One by one, 12 crystals of space group I4/mmm that contain fluorine are calculated with PET-OMat-S in UPET, with the goal of finding a density of 2.747 g/cm³ within 0.090 g/cm³. Each candidate's mean atomic mass, known beforehand, appears in the table below.

```json
[
  {"candidate": "K2NiF4", "mean atomic mass (u)": 30.41},
  {"candidate": "ZnIn2F4", "mean atomic mass (u)": 53.00},
  {"candidate": "In2CoF4", "mean atomic mass (u)": 52.08},
  {"candidate": "Rb3CoF6", "mean atomic mass (u)": 42.93},
  {"candidate": "SrCaGa2H2F8", "mean atomic mass (u)": 30.08},
  {"candidate": "K2PdF4", "mean atomic mass (u)": 37.23},
  {"candidate": "Cd3Br4F2", "mean atomic mass (u)": 77.20},
  {"candidate": "K2MnF4", "mean atomic mass (u)": 29.88},
  {"candidate": "Sr2Ti2Sb2OF2", "mean atomic mass (u)": 63.17},
  {"candidate": "Li3Co4O4F3", "mean atomic mass (u)": 26.97},
  {"candidate": "Na2MnF4", "mean atomic mass (u)": 25.27},
  {"candidate": "Sr2Fe2S2OF2", "mean atomic mass (u)": 45.01}
]
```

The choice of candidates is guided by earlier results for crystals of space group I4/mmm that contain fluorine, in which a higher mean atomic mass usually came with a higher density.

1. The first candidate is Sr2Ti2Sb2OF2, and its density comes out as 5.183 g/cm³.
2. Since the value is too high, we move to a crystal with a lower mean atomic mass, namely Na2MnF4 at 25.27 u. Its result is 2.783 g/cm³.

Since this result falls within the tolerance, this is the crystal that was sought, found after two runs.